### Finding a target maximum gap near the Fermi level among point defects in crystals that contain carbon

Starting from 13 point defects in crystals that contain carbon, candidates were calculated one by one with r2SCAN+rVV10 in the unnamed code to find one with a maximum gap near the Fermi level of 1.971 eV, within 0.100 eV. The table below lists the distance to the site's neighbours of the candidates, taken from earlier calculations.

\begin{tabular}{lrrr}
\hline
candidate & crystal structure & defect & mean distance to neighbours (Å) \\
\hline
Y2CN2O2 & P6\_3/mmc & B-doped, cell of 42 atoms & 1.329 \\
SiC & P6\_3mc & Pd-doped, cell of 48 atoms & 2.066 \\
MnCN2 & R-3m & Ge-doped, cell of 32 atoms & 1.781 \\
ZnCN2 & I-42d & Ge-doped, cell of 32 atoms & 1.854 \\
KCSN & Pbcm & P-doped, cell of 32 atoms & 1.587 \\
Y2C3N6 & C2/m & Ge-doped, cell of 33 atoms & 1.748 \\
Si3PbC4 & P3m1 & Ta-doped, cell of 32 atoms & 2.053 \\
KSrCO3F & P-6m2 & P-doped, cell of 42 atoms & 1.762 \\
CuCSN & R3m & B-doped, cell of 52 atoms & 1.261 \\
CaCO3 & R-3c & F-doped, cell of 40 atoms & 1.527 \\
AgBC4N4 & P-43m & Al-doped, cell of 40 atoms & 1.953 \\
SrC2 & I4/mmm & Ba-doped, cell of 24 atoms & 3.001 \\
TiSiC2 & R3m & Hf-doped, −1\% biaxial strain in the (0001) plane, cell of 64 atoms & 2.106 \\
\hline
\end{tabular}

Candidates were chosen using a trend seen in earlier results for point defects in crystals that contain carbon, where a larger distance to the site's neighbours mostly came with a smaller maximum gap near the Fermi level.

The first candidate was F-doped CaCO3, with a maximum gap near the Fermi level of 4.521 eV. Being too high, this pointed to a crystal with a larger distance to the site's neighbours. The choice was Hf-doped TiSiC2, with 2.106 Å, and it gave 1.469 eV. From the last two results, a straight line pointed to a distance to the site's neighbours of about 2.011 Å. The remaining crystal closest to this was Ta-doped Si3PbC4, with 2.053 Å. Its result was 1.049 eV. The result for Ta-doped Si3PbC4 moved away from the target, against the rule of thumb, so the distance to the site's neighbours was not all that mattered. The search continued. To raise the value, a smaller distance to the site's neighbours was needed. P-doped KSrCO3F, with a distance to the site's neighbours of 1.762 Å, came next and gave 2.057 eV. The search ended here, since this crystal was the one being looked for.